The question is at which strain along [100] under uniaxial stress the minimum direct gap of ZrHfSi2O8 (I-4m2) reaches 7.219 eV, within 0.010 eV. I approached it with HSE06@PBE calculations in GPAW. Before these calculations, the structures were relaxed with a different method, PBE. No settings other than -1.2, 0, +1.2 and +2.4 % can be used for the runs.

At -1.2 %, the calculation gives 7.301 eV.

With the first run at the end of the available range giving a value that is too high, all remaining settings lie on one side of it. Of these, +1.2 % is tried next and gives 7.156 eV.

Linearly, the target would be reached at about +0.2 %. The nearest setting available is 0 %, and it yields 7.213 eV.

This agrees with 7.219 eV within the tolerance, so no further runs are needed.

For completeness, the runs are listed here in the order in which they were done.

```
strain (%)  minimum direct gap (eV)
-1.2                          7.301
1.2                           7.156
0                             7.213
```